**Progress on matching a set ionisation energy among films with (11-20) faces**

We set out to find which of 13 films with (11-20) faces has an ionisation energy of 5.846 eV, within 0.070 eV, calculating the ionisation energy with PBE in CP2K for one candidate at a time.

Earlier calculations have already given the band gap for every candidate, and these values are collected in the following table.

| candidate | crystal structure | film | band gap (eV) |
|---|---|---|---|
| Pb3TeSeS(11-20) | P3m1 | 4.4 Å | 1.5 |
| KLuF4(11-20) | R-3m | 5.9 Å | 5.8 |
| GaBSb2(11-20) | R3m | 4.1 Å | 0.9 |
| SnPb4Se5(11-20) | R-3m | 4.4 Å | 1.4 |
| PdTeSe(11-20) | P3m1 | 3.9 Å | 0.4 |
| TiSiC2(11-20) | P3m1 | 9.7 Å | 1.0 |
| Sc2AlInN4(11-20) | P3m1 | 5.2 Å | 1.2 |
| Ga2SbAs(11-20) | R3m | 8.3 Å | 0.8 |
| AlN(11-20) | – | 11 Å, Al at the surface | 3.0 |
| GaInSb2(11-20) | P3m1 | 9.1 Å | 0.9 |
| In2PN(11-20) | P3m1 | 3.9 Å | 1.5 |
| ZnO(11-20) | wurtzite | 9.9 Å | 1.3 |
| ZnSnAsP(11-20) | R3m | 8.3 Å | 0.4 |

Since earlier work on films with (11-20) faces found that a larger band gap usually accompanies a higher ionisation energy, the candidates were chosen with this in mind.

1. We began with PdTeSe(11-20) and obtained an ionisation energy of 4.512 eV.
2. As that fell short of the target, AlN(11-20) followed, a crystal with a larger band gap (3.0 eV), and it gave 5.827 eV.

This is the crystal that was sought, so the search ended here after two runs.